Maximum atomic spin moment of CrWGe2Te6 (single layer) as a function of biaxial strain in its plane

The aim was to find the biaxial strain in its plane at which the maximum atomic spin moment of CrWGe2Te6 (single layer) reached 2.96 μB, within 0.01 μB. This was answered with PBEsol calculations in GPAW. No runs were possible between or beyond the listed settings, which were 0, +1.2, +2.4 and +4.8 %.

At 0 %, the first run gave 2.73 μB. With the first run already at the end of the available settings and its result too low, only one side was left to search. The run at +2.4 % followed and gave 2.86 μB. The last two runs, joined by a straight line, met the target near +4.2 %. The next run used +4.8 %, as near as was available, and gave 2.96 μB. This was close enough to 2.96 μB, and the search was closed after three runs.